The density of RhBi2 (P2_1/c) depends on the biaxial strain in the (001) plane. The setting at which it reaches 11.19 g/cm³, within 0.01 g/cm³, is located here by calculations with SevenNet-0 in SevenNet. Calculations can be performed only at the following settings: -3, -1.5, 0, +1.5 and +3 %.

At 0 %, the starting point, the result is 11.32 g/cm³. The value obtained so far is too high. Since stretching a crystal usually lowers its density, the next run is made at +3 %, which gives 11.19 g/cm³. This result agrees with the target of 11.19 g/cm³ within the tolerance, and the search ends after two runs.